**Finding the pressure at which Co2Pt3Si10 (I4/mmm) reached the change in volume per atom we wanted**

What we set out to find was the pressure that brought the change in volume per atom of Co2Pt3Si10 (I4/mmm) to -2.38 % within 0.10 %, using r2SCAN calculations in VASP. Only the settings 1.5, 3, 4.5 and 6 GPa are admissible for the calculations.

At 1.5 GPa, the starting point, the calculation gave -0.82 %. That first run, at the outermost setting, gave a value that was too high. Nothing lay past it, so we went the other way to 3 GPa, and the result was -1.60 %.

Going by a straight line through the two latest results, the target sat at roughly 4.5 GPa. The closest setting on offer was 4.5 GPa, which came out at -2.35 %. This result was close enough to the target of -2.38 %, and the search ended after three runs.